Candidates are drawn from 9 crystals with the rutile structure, and for each in turn the lattice parameter a is calculated with rev-vdW-DF2 in VASP. The aim is a value of 5.97 Å, within 0.10 Å. The known mean atomic masses of the candidates are as follows.

```
candidate  mean atomic mass (u)
SiO2                       20.0
SeI2                      110.9
TeBr2                      95.8
WO2                        71.9
SI2                        95.3
TeCl2                      66.2
IrO2                       74.7
SnO2                       50.2
TeI2                      127.1
```

In earlier results for crystals with the rutile structure, those with a higher mean atomic mass have mostly shown a larger lattice parameter a. The search makes use of this.

1. The first calculation, for TeCl2, yields 7.80 Å.
2. The result exceeds the target. The next candidate is therefore SiO2, whose mean atomic mass is lower at 20.0 u, and it yields 4.21 Å.
3. A straight line through the last two results puts the target at a mean atomic mass of about 42.6 u. Of the candidates left, SnO2 comes nearest (50.2 u), and it gives 4.80 Å.

The mean atomic mass of the wanted crystal should lie between 50.2 u and 66.2 u, on the evidence of the results so far and the rule behind the search. No untried candidate is to be found there, so the search stopped after three runs. The nearest result was 4.80 Å, for SnO2.